This section finds the pressure that gives Ti2NiMo3 (P3m1) a lattice parameter a of 2.696 Å, within 0.002 Å. All runs used PET-OMAD-S as implemented in UPET 0.3.1. Only 0, 2.5, 5 and 10 GPa are available as settings for the runs.

A first calculation at 0 GPa yields 2.738 Å. The current result is too high. Because pressure usually shortens the lattice parameters, the search moved to 5 GPa, which gave 2.716 Å. A straight line through the last two runs reaches the target at about 9.5 GPa. The nearest available setting is 10 GPa, which gives 2.696 Å. This lies within the tolerance, which ends the search after three runs.

Each run from the steps above is given in the table below, in the order performed.

| pressure (GPa) | a (Å) |
|---|---|
| 0 | 2.738 |
| 5 | 2.716 |
| 10 | 2.696 |